Target for this series: a mean nearest-neighbour distance of 2.1935 Å for Ta2NbN3 (P-62m), within 0.0040 Å, by adjusting the thickness of a film with (10-10) faces. Calculations are done with PBE in Quantum ESPRESSO. It should be recorded that runs were possible at 4.4, 8.9, 13.3 and 17.7 Å and at no other settings.

At 8.9 Å, the result was 2.1540 Å. As the value is too low and the direction is not yet known, a second point was calculated at 4.4 Å. The result was 2.1100 Å. Since the previous step led away from the target, 13.3 Å was tried on the other side. The result was 2.1799 Å. The direction was correct but the step too small. Continuing to 17.7 Å gave 2.1925 Å. This result falls within the accepted tolerance around the target of 2.1935 Å. No further setting was tested.